At what strain along [001] under uniaxial stress does the volume per atom of CdTe (zinc blende) come to 36.45 Å³, give or take 0.02 Å³? This search answers the question with PBE calculations run in VASP. Runs are available at -3, -1.5, 0, +1.5 and +3 % and at no other settings.

We begin at -3 % and obtain 36.08 Å³. The value obtained so far is too low. Since stretching a crystal usually gives it more volume, the next run uses -1.5 %, which gives 36.21 Å³. Drawing a straight line through the last two points puts the target near +1.3 %. We run the closest available setting, +1.5 %, and obtain 36.44 Å³. That is within the tolerance, and the search stops here, after three runs in total.